### Screening crystals of space group Amm2 by minimum direct gap

This page tracks a search among 8 crystals of space group Amm2. The goal is a minimum direct gap of 3.083 eV, give or take 0.100 eV. Candidates are calculated one by one with PBE in SIESTA. We already have formation energies for all candidates from earlier calculations. They are listed below.

```
candidate    formation energy (eV/atom)
MgV2SnO8                          -1.99
Ba3ZrTiSnO9                       -2.96
KScHf2O6                          -3.15
Al4AsP3                           -0.60
Al4SbP3                           -0.46
Ga4AsP3                           -0.40
W3TeO12                           -1.68
In4AsP3                           -0.24
```

Earlier results for crystals of space group Amm2 show a trend. Those with a higher formation energy mostly have a smaller minimum direct gap. We use this to guide the choice. Candidate 1 is Ga4AsP3. It gives 1.094 eV. Too low. We move to a lower formation energy and try Ba3ZrTiSnO9 (-2.96 eV/atom). The result is 2.689 eV. The value falls short. KScHf2O6 has a lower formation energy, namely -3.15 eV/atom. We calculate it and get 3.574 eV. The search has stopped without a match. Going by the results so far and the search rule, the wanted crystal should have a formation energy between -3.15 eV/atom and -2.96 eV/atom. None of the untried candidates falls in that range. The closest result was Ba3ZrTiSnO9's, at 2.689 eV.